### Matching a target mean nearest-neighbour distance of BaZrO3 (cubic perovskite) through adjustment of the biaxial strain in the (110) plane

This section seeks the biaxial strain in the (110) plane for which BaZrO3 (cubic perovskite) attains a mean nearest-neighbour distance of 2.2738 Å, allowing a deviation of 0.0007 Å. The mean nearest-neighbour distance is calculated with rigid-ion Morse using LAMMPS. Runs were possible at -1, 0, +1 and +2 % only, and the discussion below is confined to these settings.

Beginning at 0 %, the first run returns 2.2719 Å. At +1 %, the calculation gives 2.2737 Å. This setting was selected because the preceding value was too low and because stretching a crystal usually moves its atoms apart. As this value is within the tolerance of the target, the search is concluded, having required two runs in total.